Which biaxial strain in the (001) plane brings the mean nearest-neighbour distance of BaZrAl4Ge4 (P2/m) to 2.588 Å, within 0.001 Å, was established by successive PET-OMAD-S calculations with UPET. Calculations are available only at -1.5, -1, -0.5 and 0 %, so the search is confined to these settings.

The first calculation, at 0 %, gives 2.603 Å. It is known that stretching a crystal usually moves its atoms apart. As the result so far was too high, the search continued with −1 %, yielding 2.593 Å.

According to a linear estimate from the last two runs, the target lies near −1.50 %. At −1.5 %, the nearest setting available, the calculation yields 2.588 Å. This lies within the tolerance, and the search ended there.